## Screening crystals of three elements by bulk modulus

There are 11 candidates, all crystals of three elements. The goal is a bulk modulus of 207.3 GPa, with a tolerance of 9.0 GPa. Calculations use PET-MAD-S 1.6 in UPET 0.3.1, one crystal at a time.

The table lists the volume per atom for each candidate. The values come from earlier calculations.

| candidate | structure | volume per atom (Å³) |
|---|---|---|
| CaCd3Ge | P4/nmm | 23.744 |
| AuPtSn8 | C222 | 24.831 |
| RuWC2 | P3m1 | 12.270 |
| In5Sb4As | R3m | 33.588 |
| AlInAs2 | P-4m2 | 25.513 |
| In5Sb3P2 | Imm2 | 30.893 |
| La5AsN4 | C2/m | 20.139 |
| ZnTlGe | P6_3mc | 25.393 |
| ZrTa5C6 | C2/m | 11.400 |
| Nb3CN2 | Immm | 11.069 |
| ZrNb3N4 | C2/m | 11.187 |

Earlier results for crystals of three elements show a trend. Those with a larger volume per atom mostly have a lower bulk modulus. This guides the choice.

The search starts with CaCd3Ge. The result is 49.0 GPa. The result falls short of the target. So the search moves to a smaller volume per atom, picking Nb3CN2 (11.069 Å³). The result is 274.1 GPa. A straight line through the last two results points to a volume per atom of roughly 14.830 Å³. Among those left, RuWC2 is nearest with 12.270 Å³. Its result is 259.8 GPa. The result is too high. Next is La5AsN4, with a larger volume per atom (20.139 Å³). It gives 85.0 GPa. The search is complete, with four runs made in total. It did not find the wanted crystal. Its volume per atom should be between 12.270 Å³ and 20.139 Å³, judging by the results and the search rule. The untried candidates all lie outside that range. RuWC2's result of 259.8 GPa was the closest.